# Finding a crystal with a given ionisation energy among films with (010) faces

Here is our question. Which of 11 films with (010) faces has an ionisation energy of 5.461 eV, within 0.100 eV? We calculate the ionisation energy for one candidate at a time, using PBE in Quantum ESPRESSO. We already know the band gap for every candidate from earlier calculations. Here they are.

| candidate | crystal structure | film | band gap (eV) |
|---|---|---|---|
| Ba2LaNbO6(010) | C2/m | 12.3 Å | 2.51 |
| CaTi2O5(010) | Pmmn | 5.9 Å | 3.24 |
| ZrTiO4(010) | P2_12_12 | 7.7 Å | 2.63 |
| YScN2(010) | C2/m | 8.3 Å | 0.34 |
| PbCO3(010) | Pnma | 7.9 Å | 3.56 |
| HfPbS3(010) | Pnma | 5.7 Å | 1.72 |
| HfSiO4(010) | Cmmm | 9.8 Å | 1.20 |
| SiGe5(010) | Imm2 | 18.2 Å, H-capped | 0.46 |
| Al2InP3(010) | Imm2 | 12.0 Å | 1.12 |
| BaCSNCl(010) | P2_1/m | 9.3 Å | 4.04 |
| ZnWO4(010) | P2/c | 17.5 Å | 2.95 |

Here is a useful pattern from earlier results. Among films with (010) faces, the ionisation energy is mostly higher when the band gap is larger. This guides the search. First we calculate ZnWO4(010). The result is 7.195 eV. The result is above what we want. We turn to HfSiO4(010), which has a smaller band gap of 1.20 eV. Its calculation gives 6.758 eV. This result is too high. So we pick a crystal with a smaller band gap. We choose YScN2(010), whose band gap is 0.34 eV. It gives 2.952 eV. A straight line through the last two results puts the target at a band gap of about 0.91 eV. Of the remaining candidates, Al2InP3(010) comes nearest (1.12 eV), and it gives 5.529 eV. This crystal is the one we wanted. The search ends after four runs.